The aim is to find, among 17 crystals of two elements, a crystal whose density is 3.9 g/cm³ within 0.3 g/cm³. Each candidate is calculated in turn with vdW-DF-C09 in SIESTA. Known for all candidates is the mean atomic mass, listed here:

| candidate | structure | mean atomic mass (u) |
|---|---|---|
| Mg4Sc | I4/m | 28.44 |
| TiAg | P4/nmm | 77.87 |
| In5Ag9 | P3m1 | 110.35 |
| WS3 | ReO3 type | 70.00 |
| ScAg4 | I4/m | 95.29 |
| Ga4Ni3 | C2/m | 65.00 |
| ScS | rock salt | 38.51 |
| BiSe | P-3m1 | 143.98 |
| CdSb2 | Pna2_1 | 118.64 |
| CaCl2 | R-3m | 36.99 |
| CdSe | zinc blende | 95.69 |
| MgH2 | rutile | 8.77 |
| Mg3P2 | P-3m1 | 26.97 |
| CdSe | wurtzite | 95.69 |
| SnO2 | rutile | 50.24 |
| IrRu5 | R32 | 116.26 |
| Zn7Ag | P-6m2 | 70.69 |

Within crystals of two elements, mean atomic mass and density mostly rise together in earlier results, with a higher mean atomic mass giving a higher density. This guides which candidate comes next.

Mg4Sc comes first. Its density is 2.1 g/cm³. The result is too low. Next is SnO2, whose mean atomic mass is higher at 50.24 u, and it gives 6.6 g/cm³. The last two results, joined by a straight line, suggest a mean atomic mass of about 37.16 u. Among the remaining crystals, CaCl2 at 36.99 u is closest. It gives 2.3 g/cm³. Linear estimate from the last two results: a mean atomic mass of about 41.92 u. The closest remaining candidate is ScS, at 38.51 u, giving 3.7 g/cm³. This crystal is the one that was looked for, so the search ends here.